The target here is a mean nearest-neighbour distance of 2.4320 Å for SiGe7 (Cm), accepted within 0.0005 Å. Runs at different values of the strain along [100] under uniaxial stress are calculated with r2SCAN in VASP until one meets it. Calculations are possible at 0, +0.75, +1.5 and +2.25 %. Settings in between these values are not covered.

The search starts at 0 %, where the result is 2.4273 Å.

The next setting follows from the fact that stretching a crystal usually moves its atoms apart. Since the value so far is too low, the run is made at +0.75 %, and the result is 2.4319 Å.

This result is within the tolerance, so the search ends here.